# Which of the films that contain cadmium has the wanted surface energy?

We look for a crystal with a surface energy of 0.30 J/m², within 0.04 J/m². There are 11 films that contain cadmium to choose from. Each candidate is calculated on its own, with r2SCAN in the unnamed plane-wave code. Here is the mean nearest-neighbour distance for each candidate, taken from earlier calculations.

```
candidate	crystal structure	film	mean nearest-neighbour distance (Å)
ScInCdO4(11-20)	R3m	5.2 Å	2.04
GaCdSbSe(11-20)	R3m	10.8 Å	2.54
CdSe(10-10)	wurtzite	11.4 Å	2.60
CdF2(111)	fluorite	9.5 Å	2.33
CdO(10-10)	wurtzite	9.4 Å	2.13
MgCdSeS(11-20)	P3m1	4.2 Å	2.43
MgZn2CdO4(010)	Amm2	8.0 Å	1.83
MgCdTe2(11-20)	P3m1	6.9 Å	2.76
ZnCd2S3(100)	C2	6.0 Å	2.36
MgZn3Cd2O6(10-10)	P31m	15.3 Å	1.97
V2Cd2O7(110)	C2/m	11.1 Å	1.80
```

We use a trend from earlier results. In films that contain cadmium, a larger mean nearest-neighbour distance usually comes with a lower surface energy.

The search begins with V2Cd2O7(110), which gives 0.53 J/m². The result is too high. Next comes a crystal with a larger mean nearest-neighbour distance. We take MgZn3Cd2O6(10-10) (1.97 Å) and get 0.93 J/m². MgZn3Cd2O6(10-10) gives a result further from the target. This contradicts the rule of thumb. Other things besides the mean nearest-neighbour distance matter. We keep searching. With the result too high, I selected CdF2(111), which has a larger mean nearest-neighbour distance of 2.33 Å. It yielded 0.48 J/m². A straight line through the last two results puts the target at a mean nearest-neighbour distance of about 2.47 Å. Of the crystals left, MgCdSeS(11-20) comes nearest, with 2.43 Å. It gives 0.41 J/m². The linear estimate for the mean nearest-neighbour distance is about 2.59 Å. No crystal left matches it exactly. CdSe(10-10) comes closest with 2.60 Å and gives 0.33 J/m². This value is close enough to 0.30 J/m². We have found our crystal.